Finding a target band gap among crystals that contain fluorine

The task: among 14 crystals that contain fluorine, find a crystal with a band gap of 2.074 eV, within 0.300 eV. VASP with MS2 calculates one candidate after another. The crystal structures come from an earlier relaxation with PBE. The known mean atomic mass of all candidates appears in the following table.

| candidate | structure | mean atomic mass (u) |
|---|---|---|
| Cs2AgF4 | I4/mmm | 64.24 |
| K2FeCuF6 | P4/mmm | 31.16 |
| HfInN2F | P-6m2 | 68.06 |
| KAuF4 | I4/mcm | 52.01 |
| HfAlN2F | P-6m2 | 50.50 |
| HfGaN2F | P-6m2 | 59.05 |
| CaF2 | Pnma | 26.02 |
| GeF2 | Pnma | 36.88 |
| ScHfN2F | P-6m2 | 54.09 |
| BaF2 | Pnma | 58.44 |
| Cs2AuF4 | I4/mmm | 76.97 |
| MgF2 | Pnma | 20.77 |
| Cu2IF | Pmc2_1 | 68.25 |
| Ag2IF | R-3m | 90.41 |

Earlier results for crystals that contain fluorine show that those with a higher mean atomic mass mostly have a smaller band gap, and this guides the choice of the next candidate.

1. The first candidate, HfGaN2F, gives 1.621 eV.
2. The value falls short, so the search moves to a lower mean atomic mass. ScHfN2F, at 54.09 u, returns 0.000 eV.
3. The value for ScHfN2F moves the wrong way. Clearly the mean atomic mass is not all that counts. Since the value is too low, we choose GeF2, with a lower mean atomic mass of 36.88 u. The calculation gives 3.920 eV.
4. A linear estimate gives a mean atomic mass of about 44.98 u. HfAlN2F comes nearest among the remaining candidates, with 50.50 u, and its result is 2.076 eV.

So the search ends here, with the crystal it looks for.